For FeSb (Cmcm), we seek the biaxial strain in the (001) plane giving a volume per atom of 16.987 Å³, with a tolerance of 0.030 Å³, from SevenNet-l3i5 calculations carried out in SevenNet 0.13.0. Calculations are available only at -2.4, -1.6, -0.8 and 0 %.

A first run at 0 % returns 17.480 Å³. It is known that stretching a crystal usually gives it more volume. As the result was too high, the search moved to -0.8 % and obtained 17.294 Å³. A straight line through the two most recent points meets the target near -2.12 %. The run at -2.4 %, the nearest possible setting, yields 16.975 Å³. The result meets the target of 16.987 Å³ within the tolerance, ending the search after three runs.

The runs described above are listed below in the order in which they were made.

\begin{tabular}{lr}
\hline
strain (\%) & volume per atom (Å³) \\
\hline
0 & 17.480 \\
-0.8 & 17.294 \\
-2.4 & 16.975 \\
\hline
\end{tabular}